Finding a target shear modulus among crystals of space group P6/mmm

The task is to find which of 10 crystals of space group P6/mmm has a shear modulus of 243.90 GPa, within 9.00 GPa. We calculate the shear modulus one candidate at a time with PBEsol in VASP.

Earlier calculations give the formation energy of each candidate, as listed below.

\begin{tabular}{lr}
\hline
candidate & formation energy (eV/atom) \\
\hline
ZrB2 & -1.0820 \\
LiCu2 & 0.0510 \\
SrGa2Ir3 & -0.4600 \\
Hf3TaB8 & -1.0070 \\
HfTa3B8 & -0.8076 \\
NbGa2 & -0.1665 \\
HfB2 & -1.0948 \\
TiB2 & -1.1251 \\
LuYCo6B4 & -0.5757 \\
NiPd & 0.3778 \\
\hline
\end{tabular}

Among crystals of space group P6/mmm, those with a higher formation energy mostly have a lower shear modulus, according to earlier results. We use this to choose the next candidate. First, NiPd yields 53.55 GPa. Below target. Next comes LuYCo6B4, with a lower formation energy (-0.5757 eV/atom), and the result is 134.39 GPa. The result falls short of the target. We move to a lower formation energy and take TiB2 (-1.1251 eV/atom), which yields 269.63 GPa. A linear estimate places the target at about -1.0206 eV/atom in formation energy, so we run Hf3TaB8, whose formation energy of -1.0070 eV/atom is nearest. The result is 243.96 GPa. This crystal satisfies the target of 243.90 GPa within the tolerance, and the search closes after four runs.